To pin down the biaxial strain in the (10-10) plane at which ZnO (wurtzite) had an in-plane stress of 2.709 GPa, within 0.500 GPa, a series of HSE06 runs was made in VASP. Only a fixed set of settings was available for the simulations: -2.4, -1.2, +1.2 and +2.4 %.

The search began at +2.4 %, which gave 4.786 GPa. With the current value too high, the search drew on a basic fact: more stretching needs more tensile stress. Following it, the next run was made at −1.2 % and gave −2.366 GPa. A linear estimate from the last two runs put the target near +1.4 %, so the run was made at +1.2 %, the closest setting available. It gave 2.402 GPa. The run at +1.2 % gave 2.402 GPa, close enough to 2.709 GPa, and the search ended after three runs.